Which of 16 crystals that contain cadmium has an effective electron mass of 0.30 mₑ, within 0.02 mₑ? We calculate the effective electron mass for one candidate at a time, with LDA in Quantum ESPRESSO. Earlier calculations give the minimum direct gap of each candidate. The table below lists them.

```
candidate,structure,minimum direct gap (eV)
ZnCdSe2,P-4m2,0.7
Na2CdSe2O6,R-3m,4.0
Mg4ZnCdO6,P2/m,2.8
CdSe,wurtzite,0.4
Cd6SeS5,P3m1,0.6
Al2CdS4,I-4,2.9
Mg2CdHg2Se5,I-4m2,0.3
Ga2Cd3SiO8,Cm,0.8
Sc2Cd3SiO8,Cm,1.3
ZnIn4CdO8,F-43m,1.2
ZrCdO3,R-3,3.5
Zn2CdS3,P3m1,1.4
CdPb2S3,P-3m1,0.6
Cd2HgF6,Immm,1.7
ZnCd2HgS4,P-4m2,0.6
VCd2AsO7,C2/m,2.9
```

Earlier results hold a useful hint for crystals that contain cadmium. Those with a larger minimum direct gap tend to have a larger effective electron mass. So the minimum direct gap guides the search.

The search begins with VCd2AsO7, which gives 1.86 mₑ.

The result is too high. A crystal with a smaller minimum direct gap should help. We choose Mg2CdHg2Se5, at 0.3 eV, and get 0.05 mₑ.

The straight line through the last two results reaches the target at a minimum direct gap of about 0.7 eV, and ZnCdSe2 (0.7 eV) is closest among those left. It gives 0.06 mₑ.

This lies below the target. So we move to a larger minimum direct gap. Zn2CdS3 has 1.4 eV and gives 0.15 mₑ.

A linear estimate through the two most recent results gives a minimum direct gap of about 2.6 eV. Of the candidates still available, Mg4ZnCdO6 lies nearest at 2.8 eV, and its result is 0.31 mₑ.

This crystal meets the target of 0.30 mₑ. The search ends after five runs.